Using VASP 6.6.1 with r2SCAN, runs for Ti3PdSi4 (Pm) at different values of share of Si replaced by Bi are made until the distance to the site's neighbours comes within 0.01 Å of 2.89 Å. We can run at 0, 6.25, 12.5 and 25 %, with nothing in between.

The search starts at 12.5 %, which gives 2.91 Å. Above target so far. To find out which way to go, the next run is at 6.25 % and gives 2.85 Å. No setting meets the tolerance. 6.25 % and 12.5 % are neighbours and bracket 2.89 Å, yet both miss. The nearer one is 12.5 %, with 2.91 Å. Linear interpolation puts the target at roughly 10.4 %.